Which of 10 crystals that contain barium has a volume per atom of 28.42 Å³, to within 0.50 Å³? Candidates are calculated one after another with r2SCAN in the unnamed plane-wave code.

The values of the mean atomic mass, known beforehand for all candidates, are given in the table below.

| candidate | structure | mean atomic mass (u) |
|---|---|---|
| Ba3ZrHf2O9 | P4/mmm | 67 |
| Ba3In2S3O3 | Imm2 | 71 |
| Ba2Mn2As2O | P6_3/mmc | 79 |
| BaS | CsCl type | 85 |
| BaSrRuO4 | I4mm | 56 |
| Ba3ZrPb2O9 | P-3m1 | 71 |
| Ba2Al3FeO8 | P3 | 39 |
| BaAgSeF | P4/nmm | 86 |
| Ba4NbSbS8 | C2/m | 73 |
| BaSrZn2O4 | Amm2 | 52 |

Earlier results for crystals that contain barium show that those with a higher mean atomic mass mostly have a larger volume per atom. This trend guides the choice of the next candidate.

Calculated first, Ba3In2S3O3 gives a volume per atom of 23.55 Å³. With the value too low, BaS is chosen next for its higher mean atomic mass of 85 u. The calculation returns 28.19 Å³. This is close enough to the target of 28.42 Å³, and the search concludes with this crystal after two runs.